Setting the lattice parameter c of Ta5W2C7 (R-3m) by varying the pressure

For Ta5W2C7 (R-3m), we look for the pressure that brings the lattice parameter c to 53.3627 Å, within 0.0300 Å. The runs are done with PBE in the unnamed code. Runs can only be done at 0, 2.5, 5 and 10 GPa. Nothing in between is available.

We start at 5 GPa and obtain 53.6216 Å.

So far the result is too high. It is known that pressure usually shortens the lattice parameters. This points to 10 GPa as the next setting, and it gives 53.3776 Å.

With 53.3776 Å at 10 GPa, the target is reached.